**Shear strain between [010] and [001] as a handle on the mean nearest-neighbour distance of Ni2Ge (Pnma)**

So, for Ni2Ge (Pnma), we're looking for the shear strain between [010] and [001] where the mean nearest-neighbour distance comes out at 2.3585 Å, within 0.0010 Å. Each run is a PET-OMat-S calculation in UPET. Our options for the calculation are 0, +2.25, +4.5 and +6.75 %. Any answer has to be one of these.

Starting with 0 %, the result is 2.3848 Å.

Look at where we started: an end of the range, and the value was already too high. Only one direction is left, so we go to +2.25 %, which gives 2.3761 Å.

Drawing a straight line through these two points, the target falls at roughly +6.8 %. We go to +6.75 %, the closest setting we can use, and get 2.3578 Å.

That is within the tolerance, so we stop.